## A target Debye temperature among crystals of space group I4_1/amd

This search goes through 11 crystals of space group I4_1/amd one at a time, calculating the Debye temperature with r2SCAN in the unnamed plane-wave code, until one reaches 595.43 K within 10.00 K.

The table lists the known mean atomic mass of every candidate.

```
candidate  mean atomic mass (u)
TaAlO4                     45.3
MgCr2O4                    27.5
TiO2                       26.6
HfO2                       70.2
WB                         97.3
Si                         28.1
WPbO4                      75.8
ZrO2                       41.1
ZrTiC2                     40.8
SnO2                       50.2
Co3Ni2Pt                   81.5
```

Among earlier results for crystals of space group I4_1/amd, those with a higher mean atomic mass mostly have a lower Debye temperature, which guides the choice here.

The first candidate is SnO2, with a Debye temperature of 421.75 K.

Below the target, hence a lower mean atomic mass: TiO2, with 26.6 u, gives 595.19 K.

This meets the target of 595.43 K, so it is the crystal in question.